The aim is to find the pressure at which Ca2AuN (Heusler) has a volume per atom of 18.610 Å³, to within 0.100 Å³. I use PBE in CP2K. Runs are available at 0, 2.5, 5, 7.5 and 10 GPa and at no other settings.

The first run, at 0 GPa, gives 19.667 Å³. My current result is too high, and pressure lowers the volume per atom. I therefore chose 5 GPa and obtained 18.349 Å³.

The target lies between the results at 0 GPa and 5 GPa, so I run 2.5 GPa, between them. It gives 18.950 Å³. The search ends without a match. Results for 2.5 GPa and 5 GPa, adjacent settings, fall on either side of 18.610 Å³, and both are outside the tolerance. 5 GPa comes closest at 18.349 Å³. Interpolating linearly between them, I estimate the target setting at about 3.9 GPa.